## Finding a crystal with the right linear thermal expansion coefficient at 300 K among crystals of space group P-4m2

Using PBEsol in Quantum ESPRESSO, we calculate the linear thermal expansion coefficient at 300 K of one candidate at a time, looking among 12 crystals of space group P-4m2 for one that gives 6.42 ×10⁻⁶/K within 0.20 ×10⁻⁶/K.

Here is the bulk modulus for each candidate, as found in earlier calculations.

```
candidate  bulk modulus (GPa)
Be2TeSe                    69
Be2SeS                     88
AlBN2                     268
Al2PN                     125
Zn2TeSe                    57
GaAlN2                    194
HgCdTe2                    42
ZnCdSe2                    58
GaAlP2                     86
Ga2AsN                    107
ZnHgSe2                    58
InBP2                     101
```

When we look at earlier results for crystals of space group P-4m2, a higher bulk modulus tends to go with a smaller linear thermal expansion coefficient at 300 K. That gives us a sensible way to choose.

To begin, we take AlBN2, which gives 3.35 ×10⁻⁶/K. Since the value falls short, we look for a lower bulk modulus. Ga2AsN has 107 GPa, and its result is 6.40 ×10⁻⁶/K. This crystal matches the target closely enough, and the search is complete.